This search varies the pressure for NiPtSi (half-Heusler) until its mean nearest-neighbour distance comes within 0.003 Å of 2.341 Å. Each run uses r2SCAN in the unnamed plane-wave code. Runs are possible only at 0, 5, 10, 15 and 20 GPa.

A run at 0 GPa opens the search with 2.410 Å. With the value too high, the search turns to 5 GPa, because pressure usually brings the atoms closer together. The run gives 2.390 Å. A linear estimate places the target at about 17.2 GPa. Since 15 GPa is the nearest available setting, the next run uses it and gives 2.357 Å. A straight line through the last two runs reaches the target near 19.8 GPa. The nearest available setting is 20 GPa, which gives 2.342 Å. This lies within the tolerance, so the search ends after four runs.